Among 11 films that contain calcium, the one with a work function of 3.15 eV, within 0.05 eV, was sought by calculating one candidate after another with PBE in VASP.

The following table gathers the mean nearest-neighbour distance of the candidates, taken from earlier calculations.

| candidate | crystal structure | film | mean nearest-neighbour distance (Å) |
|---|---|---|---|
| CaAg(001) | Cmcm | 9.4 Å | 2.999 |
| CaYSi4(11-20) | – | 8 Å, Y at the surface | 2.608 |
| CaMgPd2(110) | – | 9 Å, Ca at the surface | 2.752 |
| CaNi2Si2(100) | I4/mmm | 4.0 Å | 2.380 |
| CaMnSi(100) | P4/nmm | 9.8 Å | 2.551 |
| CaMnBi2(100) | P4/nmm | 4.6 Å | 2.937 |
| BaCa2Si3(100) | – | 8 Å, Ca at the surface | 2.824 |
| CaZn2Si2(100) | Imm2 | 6.1 Å | 2.611 |
| Ca2Li(110) | – | 7 Å, Ca at the surface | 2.977 |
| CaCo2As2(101) | I4/mmm | 11.2 Å | 2.417 |
| CaNi2As2(100) | I4/mmm | 8.2 Å | 2.447 |

Since earlier results for films that contain calcium mostly pair a larger mean nearest-neighbour distance with a smaller work function, candidates were chosen with this in mind.

1. The search begins with BaCa2Si3(100), which gives a work function of 3.52 eV.
2. The value is too high, which points to a crystal with a larger mean nearest-neighbour distance, and CaAg(001), whose mean nearest-neighbour distance is 2.999 Å, yields 3.15 eV.

At 3.15 eV, the result for CaAg(001) meets the target of 3.15 eV, which ends the search after two runs.